Using HSE06@PBE in GPAW 26.7.0, we look for the pressure that brings the minimum direct gap of NaTaO3 (Pnma) to 4.76 eV, within 0.02 eV. All structures here are relaxed beforehand with PBEsol. Runs are available at 0, 2, 4, 6 and 8 GPa and at no other setting, so the answer must be one of these.

We start with 0 GPa and obtain 4.51 eV.

Our first choice is the setting at one end of the range, and the result is too low. Only one side is left to search. We continue with 2 GPa, which gives 4.60 eV.

The last two runs, joined by a straight line, put the target at about 5.6 GPa. We take 6 GPa as the nearest setting and find 4.76 eV.

We are now within the tolerance, so no further run is needed. The search takes three runs in total.